## Finding the strain along [0001] under uniaxial stress that gives NaN3 (R-3m) the volume per atom we want

Here is how I looked for the strain along [0001] under uniaxial stress that brings the volume per atom of NaN3 (R-3m) to 14.36 Å³, within 0.01 Å³. All runs used r2SCAN in GPAW. The setup allows runs at 0, +1, +2 and +3 %, but not at any other setting.

Starting at 0 %, the calculation gave 14.27 Å³. With the current value too low, and given that stretching a crystal usually gives it more volume, the sensible next step was +1 %. It produced 14.29 Å³.

Right direction, not far enough. Going on to +3 % gave 14.36 Å³. That was close enough, so the search ended after three runs.